Objective: a volume per atom of 14.971 Å³ ± 0.300 Å³ for GeO2 (P3_221), reached by adjusting the share of Ge replaced by Ti. Method: PBE, run in CP2K 2026.2. No settings other than 0, 33.3, 66.7 and 100 % can be run.

At 33.3 %, the first calculation yields 15.740 Å³.

Too high. With one point the trend is unknown, so 0 % is tried next, giving 14.177 Å³. Between 0 % and 33.3 % there is no further setting to try, and the target of 14.971 Å³ sits between their results without either being close enough. The nearest value is 15.740 Å³, from 33.3 %. Interpolation between the two points puts the target at about 17 %.